The task is to find, among 12 crystals that contain tungsten, one with a maximum zone-centre phonon frequency without LO shift of 585.07 cm⁻¹, give or take 30.00 cm⁻¹. Candidates are calculated one by one with PBEsol in SIESTA. Here are the candidates alongside their volume per atom, as found in earlier calculations.

```
candidate           volume per atom (Å³)
WMoSi4 (Cmmm)                      13.37
CdWN2 (P6_3/mmc)                   11.38
HfW2 (cubic Laves)                 17.93
TiAl2W (Pmmm)                      15.39
Al3WN2 (Imm2)                      11.37
WAs2 (P6_3/mmc)                    19.21
WMoN2 (Pmm2)                       10.04
TiTaW2 (Pmmm)                      16.10
WO3 (P6/mmm)                       15.08
Na2WO4 (spinel)                    13.53
WMo (Cmmm)                         15.62
NiW2 (I4/mmm)                      14.16
```

Among crystals that contain tungsten, a larger volume per atom has usually gone together with a lower maximum zone-centre phonon frequency without LO shift. That pattern steers the search. For TiAl2W, the first crystal calculated, the maximum zone-centre phonon frequency without LO shift is 365.32 cm⁻¹. The result falls short, pointing to a crystal with a smaller volume per atom. We take WMoSi4, at 13.37 Å³, and obtain 449.26 cm⁻¹. A straight line through the last two points suggests a volume per atom near 10.10 Å³. Of those left, WMoN2 (10.04 Å³) comes closest, and yields 588.77 cm⁻¹. This crystal is the one the search set out to find.